For AlCl3 (C2/m), the pressure giving a lattice parameter b of 10.118 Å within 0.010 Å is sought by calculation (PBE+D3(BJ), VASP). Only the following settings are open for runs: 0, 1, 2 and 4 GPa.

The first calculation, at 0 GPa, yields 10.273 Å. With the value too high, 2 GPa is taken next, since pressure usually shortens the lattice parameters. Obtained: 10.112 Å. That meets the target 10.118 Å within tolerance. Search stopped after two runs.